Which of 13 crystals that contain lanthanum has a formation energy of -1.00 eV/atom, within 0.10 eV/atom? We calculate the formation energy for one candidate at a time, using PBEsol in VASP.

For each candidate, the volume per atom is already known from earlier calculations. The table shows these values.

```
candidate,structure,volume per atom (Å³)
KLaTiO4,I4mm,13.374
La2ScTl9,P-3m1,26.442
KLaRu2O6,Imm2,11.885
LaRhSb,P-62m,22.301
La2P,I4/mmm,26.030
La4Se3SO2,Pmc2_1,24.217
La2CoO4,I4/mmm,12.798
SrLa2P2Cl2,Cc,25.581
LaLuAl2O6,P2_1/c,12.715
La3LuO6,P3m1,15.110
La2TiGaO6,R-3,11.920
LaWP3,R-3c,19.982
La4Mn3RuSi4,Pmm2,19.978
```

The choice was guided by earlier results for crystals that contain lanthanum. In that group, those with a larger volume per atom mostly have a higher formation energy.

Our first candidate is LaLuAl2O6, with a calculated formation energy of -3.16 eV/atom.

Since the result is too low, we look for a larger volume per atom. La4Se3SO2 has 24.217 Å³. Its result is -2.62 eV/atom.

This is too low. So we pick a crystal with a larger volume per atom: La2ScTl9, with 26.442 Å³. It gives -0.31 eV/atom.

We draw a straight line through the last two results. It meets the target at a volume per atom of about 25.777 Å³. The nearest remaining crystal is SrLa2P2Cl2 (25.581 Å³). Its result is -1.79 eV/atom.

That value is too low. We move to a larger volume per atom and take La2P, whose volume per atom is 26.030 Å³. The result is -1.00 eV/atom.

It meets the target within the tolerance. The search needed five runs to find this crystal.